### MgWN2 (P6_3/mmc): the share of Mg replaced by Zn required for a given lattice parameter c

Calculations with PET-OMAD-S in UPET 0.3.1 were used to find the share of Mg replaced by Zn at which MgWN2 (P6_3/mmc) has a lattice parameter c of 10.7253 Å, within 0.0100 Å. Runs can only be carried out at the following settings: 0, 25, 50, 75 and 100 %.

First, a run at 100 % was made, giving 10.8474 Å. Since the first run already used an extreme setting and its value came out too high, the search could only continue in one direction. The next run was made at 50 %, which gave 10.7268 Å. The tolerance is met by this value, so the search was concluded.